Finding a crystal with a given elastic constant C11 among crystals of four elements

Among 16 crystals of four elements, one with an elastic constant C11 of 249.8 GPa to within 10.0 GPa was sought. Candidates were calculated one at a time with PET-OMat-S in UPET 0.3.1. Earlier calculations provide the mean nearest-neighbour distance of each candidate, as given in the table below.

```
candidate,structure,mean nearest-neighbour distance (Å)
Y4AlInN6,P3m1,2.1641
MgCd4SeS4,R3m,2.5520
TaFePb2O6,P4/mmm,2.1384
CoPd3Si2Ge2,P4mm,2.4886
CaCrB2O6,R-3,1.5427
BaLa3As3S,P-6m2,2.9789
HfTaNbC3,I4mm,2.2455
BaZrPCl,R3m,2.7937
YMgAuPb,F-43m,3.1324
MgCd2Se2S,P3m1,2.7662
Mg4Zn3CdTe8,R3m,2.7339
VCo6Si3Ge3,P6mm,2.3783
TiRu2BiO6,R3,2.0367
NiCuAg4Sn2,P-4m2,2.7813
InAgAu2Sn,P3m1,2.8127
Al4CoNiPt2,P4/mmm,2.6001
```

Among crystals of four elements, a larger mean nearest-neighbour distance has mostly gone with a lower elastic constant C11 in earlier results, and the choice of candidates follows this trend.

The first candidate is BaZrPCl, with a calculated elastic constant C11 of 70.2 GPa.

Below target. Next is HfTaNbC3, chosen for its smaller mean nearest-neighbour distance (2.2455 Å), with the result 505.7 GPa.

Next, MgCd4SeS4 is chosen, since its mean nearest-neighbour distance of 2.5520 Å lies nearest to 2.5676 Å, where a straight line through the last two results meets the target. It gives 75.5 GPa.

From a straight line through the two most recent results, the target corresponds to a mean nearest-neighbour distance of roughly 2.4278 Å. The nearest remaining candidate, VCo6Si3Ge3 (2.3783 Å), gives 300.8 GPa.

The linear estimate based on the last two results is a mean nearest-neighbour distance of about 2.4176 Å. Of the candidates not yet calculated, CoPd3Si2Ge2 (2.4886 Å) lies nearest and yields 256.4 GPa.

The search thus ends with this crystal, which meets the target within the tolerance.